## A target mean nearest-neighbour distance for Ga3AsPN (P3m1): search over the biaxial strain in the (11-20) plane

For Ga3AsPN (P3m1), a mean nearest-neighbour distance of 2.215 Å is wanted, within 0.002 Å. The biaxial strain in the (11-20) plane that gives it is found from PET-OMat-S calculations in UPET. Available settings: -2.4, -1.2, 0, +1.2 and +2.4 %. No other settings can be run.

A first run at 0 % gives 2.208 Å.

The present value is too low. The side to search is set by a known relation: stretching a crystal usually moves its atoms apart. Accordingly +1.2 % is used. It yields 2.214 Å. The run at +1.2 % gives 2.214 Å. The target is met. The search took two runs.